Here the search is over 10 crystals that contain mercury for an effective hole mass of 0.20 mₑ, allowing 0.02 mₑ. The calculations are done one at a time with PBEsol in SIESTA. From earlier calculations, the minimum direct gap of each candidate is already known:

```
candidate          minimum direct gap (eV)
ZnCdHgTe3 (Imm2)                     0.320
AlGaHgSe4 (I-4)                      1.513
GaInHgSe4 (Aem2)                     0.405
MgZn4HgS6 (R3m)                      1.091
Mg2Hg3SeS4 (R3m)                     0.485
Li4Hg2SiGeO8 (Pm)                    2.026
Mg2HgTe2Se (Imm2)                    1.159
MgCdHgSe3 (P3m1)                     0.381
HgPb3Te4 (R3m)                       1.065
ZnHgS2 (P6_3mc)                      0.557
```

In crystals that contain mercury, the minimum direct gap and effective hole mass have tended to move together in earlier results: a larger minimum direct gap mostly means a larger effective hole mass. That guides the search.

Starting with Li4Hg2SiGeO8, the calculated effective hole mass is 1.42 mₑ. Since the result is too high, I moved to a crystal with a smaller minimum direct gap, namely ZnCdHgTe3 (0.320 eV), which gives 0.08 mₑ. A straight line through the last two results puts the target at a minimum direct gap of about 0.473 eV. Of the remaining candidates, Mg2Hg3SeS4 is closest, at 0.485 eV, and it gives 0.20 mₑ. So this is the one, and the search ends after three runs.